# Finding the biaxial strain in the (11-20) plane that gives BaMnO3 (P6_3/mmc) a desired in-plane stress

To find out which biaxial strain in the (11-20) plane gives BaMnO3 (P6_3/mmc) an in-plane stress of 8.07 GPa, within 0.90 GPa, we carry out a series of PBEsol calculations in Quantum ESPRESSO 7.5. Calculations are available only at the following settings: -3, -1.5, +1.5 and +3 %.

We begin at -1.5 % and obtain -4.65 GPa. The value so far is too low. Since more stretching needs more tensile stress, the next setting to try is +3 %, which gives 7.74 GPa. That is close enough to the target of 8.07 GPa, and the search stops.